Pressure as a control on the basal-plane Drude plasma energy of Lu (hcp)

Using r2SCAN in the unnamed code, we look for the pressure that brings the basal-plane Drude plasma energy of Lu (hcp) to 4.0 eV, allowing a tolerance of 0.1 eV. No settings other than 0, 2, 4 and 8 GPa were considered in the runs.

We begin at 4 GPa, where the calculation yields 3.8 eV. The value lies below the target. Since one run alone cannot show the direction, we try 8 GPa next and obtain 4.0 eV. This meets the target of 4.0 eV within the tolerance, which concludes the search after two runs.